At which share of Au replaced by Pt the lattice parameter a of ScAu (CsCl type) reaches 4.61 Å, within 0.01 Å, is determined below by a series of PBEsol calculations in VASP. The available runs are restricted to the settings 0, 33.3, 66.7 and 100 %.

At 33.3 %, the first run yields 4.70 Å. As the value is too high and its dependence on the setting is not yet known, the next run is placed at 0 %. It gives 4.75 Å. A linear estimate from the last two runs places the target near 93 %. The closest setting available, 100 %, yields 4.61 Å. This lies within the tolerance, and the search is complete after three runs.